Thickness of a film with (10-10) faces as a means of setting the band gap of AlN (wurtzite)

At which thickness of a film with (10-10) faces does the band gap of AlN (wurtzite) reach 2.65 eV, within 0.01 eV? This was determined by PBE+D3 calculations in CP2K 2026.2. All calculations start from structures relaxed with PBEsol. The available settings are limited to 5.4, 8.1, 10.8 and 13.5 Å.

The value obtained at 8.1 Å, the starting point, is 2.56 eV.

As the value falls short of the target and the direction is not yet known, the next run is placed at 13.5 Å. It gives 2.71 eV.

Since the target falls between the values found at 8.1 Å and 13.5 Å, 10.8 Å is chosen next. The result is 2.65 eV.

This value meets the target within the tolerance, and the search is therefore complete.